**Which strain along [110] under uniaxial stress gives Al (fcc) the wanted electron mean free path at 300 K?**

Here I looked for the strain along [110] under uniaxial stress that gives Al (fcc) an electron mean free path at 300 K of 26.85 nm, allowing a deviation of 0.07 nm. All runs used r2SCAN in the unnamed code. One thing to be aware of is that the setting cannot be varied freely. Runs are possible at -1, -0.5, 0, +0.5 and +1 % and at no other values.

Starting at -0.5 %, the value is 27.64 nm. That lies above the target, and from one run there is no way to know the right direction. So I checked +0.5 %, and it gives 26.89 nm. That is within the tolerance, so the search stops here.